At which biaxial strain in the (100) plane does the density of PtIrW2 (Pmm2) reach 21.159 g/cm³, within 0.030 g/cm³? r2SCAN calculations in VASP answer this. The entries for this crystal cover -2.25, -1.5, -0.75 and 0 % and no other settings.

First run: 0 %, giving 20.752 g/cm³.
So far the value is too low. It is known that stretching a crystal usually lowers its density. Accordingly -1.5 % is tried next and yields 21.160 g/cm³.
With this run the target of 21.159 g/cm³ is reached within the tolerance, after two runs in all.